For Na2Pb2I3Cl3 (P-4m2), the minimum direct gap depends on the pressure. Using PBE in VASP, we search for the pressure that gives 2.13 eV, within 0.01 eV. Consider only 0, 0.5, 1 and 2 GPa, since runs at any other setting are not possible here.

At 0.5 GPa, the calculation yields 2.17 eV. The value is above the target, and a single point gives no direction. We therefore try 0 GPa, which gives 2.19 eV. The value moved away from the target, so we turn to 1 GPa on the other side. The result is 2.13 eV. The tolerance is satisfied, and the search is complete.